# Finding the share of As replaced by P that gives InAs (zinc blende) a chosen mean nearest-neighbour distance

The task: find the share of As replaced by P at which InAs (zinc blende) has a mean nearest-neighbour distance of 2.535 Å, to within 0.004 Å. We compute with LDA in GPAW 26.7.0. Only 0, 25, 50, 75 and 100 % are available as settings for the runs.

The first run, at 25 %, gives 2.562 Å.

The result lies above the target. To find the direction, we run at 50 %, which yields 2.547 Å.

A linear estimate puts the target at about 70 %. The closest available setting is 75 %, which yields 2.533 Å.

This matches the target 2.535 Å within the tolerance, so no further run is needed. The search uses three runs.

The following table collects the runs in the sequence in which they are carried out.

```
share replaced (%)  mean nearest-neighbour distance (Å)
25                                                2.562
50                                                2.547
75                                                2.533
```